The task is to find the biaxial strain in the (001) plane that puts the mean nearest-neighbour distance of CoNi2Si2Ge (Pm) at 2.3512 Å, with a tolerance of 0.0020 Å. We calculate with PBEsol, using VASP 6.6.1. The available settings are -1.5, 0, +1.5 and +3 %. There are no runs at any other setting.

At 0 %, the result is 2.3289 Å.

Current value: too low. The physics says that stretching a crystal usually moves its atoms apart, so the next setting is +1.5 %, and it yields 2.3443 Å.

That moved toward the target without reaching it. The next run, further on at +3 %, gives 2.3506 Å.

This lies within the tolerance of the target, and the search is done.

The table below repeats each run from the text above, in chronological order.

| strain (%) | mean nearest-neighbour distance (Å) |
|---|---|
| 0 | 2.3289 |
| 1.5 | 2.3443 |
| 3 | 2.3506 |